The question addressed is at which strain along [100] under uniaxial stress the volume per atom of Au4Pb2SbP3 (Cm) comes to 22.76 Å³, within 0.02 Å³. It is answered with PBEsol calculations in VASP. Calculations can be carried out at -2, -1, 0, +1 and +2 % and at no other settings.

At +1 %, a value of 22.85 Å³ is obtained in the first run. Because stretching a crystal usually gives it more volume, and the value so far is too high, the search was moved to -1 %. A value of 22.70 Å³ was found. The last two runs, joined by a straight line, point to about -0.2 %. The nearest setting that can be used is 0 %, where 22.77 Å³ is found. With this, 22.76 Å³ is reached within the tolerance, and no further setting is tried.